Searching among crystals that contain hafnium for a crystal with a prescribed effective electron mass

Which of 8 crystals that contain hafnium has an effective electron mass of 0.58 mₑ, to within 0.03 mₑ? To answer this, the effective electron mass is calculated candidate by candidate with PBE, using SIESTA.

Earlier calculations provide the minimum direct gap for every candidate, and these values are collected in the table below.

| candidate | structure | minimum direct gap (eV) |
|---|---|---|
| BaHf2PbO6 | Pmm2 | 3.5 |
| HfSiSn2O8 | Cmmm | 1.6 |
| ZrHfSiGeO8 | I-4 | 4.1 |
| ZrHfO4 | Pmmn | 4.1 |
| Hf2SiGeO8 | Cmmm | 1.3 |
| HfO2 | rutile | 3.8 |
| HfZn2PbO6 | R3 | 1.5 |
| HfGaN2F | P-6m2 | 1.5 |

For crystals that contain hafnium, earlier results indicate that a larger minimum direct gap mostly comes with a larger effective electron mass, so the next candidate is picked accordingly.

We begin with HfZn2PbO6, and the calculation gives 0.26 mₑ. Since the result lies below the target, we turn to a crystal with a larger minimum direct gap, namely HfSiSn2O8 at 1.6 eV. It gives 0.27 mₑ. To raise the value toward the target, a crystal with a larger minimum direct gap is chosen next: BaHf2PbO6, at 3.5 eV, which gives 0.91 mₑ. With the target set at 0.58 mₑ, the computed values and the rule behind the search indicate that the crystal sought should have a minimum direct gap somewhere between 1.6 eV and 3.5 eV. None of the untried candidates lies in that range, so the search ends after three runs. The result that came nearest was 0.27 mₑ, obtained for HfSiSn2O8.